Volume per atom of Sc3Co2Si3 (Cmcm) as a function of pressure

At which pressure does the volume per atom of Sc3Co2Si3 (Cmcm) reach 14.60 Å³, within 0.05 Å³? Calculations with PET-OMAD-S in UPET 0.3.1 answer this. The available settings are limited to 0, 2.5, 5 and 10 GPa.

At 2.5 GPa, the first result is 14.85 Å³.
It is known that pressure lowers the volume per atom. The value so far being too high, 5 GPa was chosen next and gave 14.59 Å³.
This lies within the tolerance of the target, so the search ends.
The runs, interpolated, put exactly 14.60 Å³ at about 4.90 GPa.